Among 14 crystals that contain boron, we look for a transverse speed of sound of 3.588 km/s within 0.200 km/s, running PET-MAD-S 1.6 calculations in UPET for one candidate at a time. Earlier calculations give the mean nearest-neighbour distance for each candidate, as the table lists.

```
candidate	structure	mean nearest-neighbour distance (Å)
ScZn3B	Pm-3m	2.2578
B4Sb2AsP	P-42m	2.0865
W2Mo2BP	P2_1	2.2594
Mg3AlBS6	Pmn2_1	2.1581
KB6	Pm-3m	1.8814
Al2InB3N6	Cm	1.6582
GaAg2BS4	I-4	2.1407
B6P5N	P31m	1.8064
Ga2InB2As5	I-4m2	2.2884
InB2Sb3	Imm2	2.3784
CaPdBN	P4/nmm	1.8420
ZrTaB2	R-3m	2.3498
InBSbAs	P3m1	2.2718
Zr2RuB	P6_3/mmc	2.5011
```

Earlier results for crystals that contain boron show that those with a larger mean nearest-neighbour distance mostly have a lower transverse speed of sound, and this guides the choice.

First we calculate W2Mo2BP and obtain 3.311 km/s. Too low. We therefore turn to Mg3AlBS6, whose mean nearest-neighbour distance is smaller at 2.1581 Å, and obtain 3.333 km/s. We are below the target and move to a smaller mean nearest-neighbour distance: GaAg2BS4, at 2.1407 Å, yields 1.981 km/s. GaAg2BS4 does not follow the rule of thumb: its result moves away from the target. Other factors besides mean nearest-neighbour distance play a part, and we keep searching. To bring the value up, we take CaPdBN, a crystal with a smaller mean nearest-neighbour distance of 1.8420 Å. The result is 3.480 km/s. The result for CaPdBN, 3.480 km/s, meets the target of 3.588 km/s, so we stop here.